The question was which pressure gave MoS2 (P6_3/mmc) a mean nearest-neighbour distance of 2.4023 Å, within 0.0007 Å. It was answered with calculations using SevenNet-0+D3(BJ) in SevenNet. The set of settings at which runs could be made was restricted to 0, 1.5, 3 and 4.5 GPa.

The search began at 1.5 GPa, which gave 2.3971 Å. Because pressure usually brings the atoms closer together, a result that was too low indicated which side to search next. The workflow ran 0 GPa and obtained 2.4024 Å. The result lay close enough to the target of 2.4023 Å, so the search stopped here.